The question here is at which thickness of a film with (11-20) faces the minimum direct gap of Cd2SeS (P3m1) reaches 2.20 eV, to within 0.02 eV. We answer it with LAK calculations in VASP. Before these calculations, the structures had been relaxed with another method, PBEsol. The calculations can only be run at the following settings: 4.2, 6.3, 8.4 and 10.5 Å.

Our first calculation is at 6.3 Å. The result is 2.44 eV. The value is above the target. With only one point we cannot yet say in which direction to move, so we try 4.2 Å next and get 2.69 eV. The last step went the wrong way, so we try 8.4 Å, on the other side. It gives 2.38 eV. That was a step the right way, yet too small. The next run is further on, at 10.5 Å, and it yields 2.21 eV. This result meets the target within the tolerance, so we stopped the search at this point.